**Tuning of the density of La2Sn2O7 (Fd-3m) by biaxial strain in the (001) plane**

For La2Sn2O7 (Fd-3m), the biaxial strain in the (001) plane giving a density of 7.056 g/cm³ within 0.020 g/cm³ is located with PET-MAD-S 1.6+D3(BJ) calculations in UPET. Only -4.5, -3, -1.5 and 0 % are supported as settings for new runs.

Starting at 0 %, the result is 6.811 g/cm³. It is known that stretching a crystal usually lowers its density. With the current value too low, −3 % was therefore chosen next, and 7.048 g/cm³ was obtained. The target of 7.056 g/cm³ is thus met within the tolerance, and the search is concluded after two runs.